Among 15 crystals that contain sulfur, we look for one whose maximum zone-centre phonon frequency without LO shift equals 268.83 cm⁻¹ to within 8.00 cm⁻¹. The maximum zone-centre phonon frequency without LO shift is calculated with rVV10 in VASP, one candidate after another.

For each candidate the mean atomic mass is already known, as the following table shows.

| candidate | mean atomic mass (u) |
|---|---|
| GeSnS2 (Pmn2_1) | 63.86 |
| HfSeS (P3m1) | 96.51 |
| ZrSeS (P3m1) | 67.42 |
| FeS (P4/nmm) | 43.95 |
| PtS2 (CdI2 type) | 86.40 |
| TiSeS (P3m1) | 52.97 |
| ZrTiS4 (P-3m1) | 44.56 |
| Bi2Sb2S3 (R-3m) | 108.24 |
| Pb2SO (P-4m2) | 115.61 |
| SiS2 (CdI2 type) | 30.74 |
| PdS2 (Pbca) | 56.85 |
| WS2 (P6_3/mmc) | 82.65 |
| PbSb2Te2S2 (R-3m) | 110.01 |
| GaS (P6_3/mmc) | 50.89 |
| HfS2 (CdI2 type) | 80.87 |

Our choice is guided by earlier results for crystals that contain sulfur, in which a higher mean atomic mass mostly went along with a lower maximum zone-centre phonon frequency without LO shift.

For the first candidate, GaS, the maximum zone-centre phonon frequency without LO shift comes to 344.77 cm⁻¹.

As the last result is too high, we pick HfS2, whose mean atomic mass of 80.87 u is higher, and find 322.91 cm⁻¹.

This is too high, so a crystal with a higher mean atomic mass is chosen next: HfSeS, with a mean atomic mass of 96.51 u. It gives 290.97 cm⁻¹.

If we draw a straight line through the last two results, the target falls at a mean atomic mass of roughly 107.35 u. The closest remaining candidate is Bi2Sb2S3, at 108.24 u, which yields 231.56 cm⁻¹.

At this point the search can go no further. The rule we have followed, together with what the calculations have shown, puts the mean atomic mass of the wanted crystal somewhere between 96.51 u and 108.24 u, yet none of the remaining candidates lies there. Of everything computed in the four runs, the value for HfSeS came closest, at 290.97 cm⁻¹.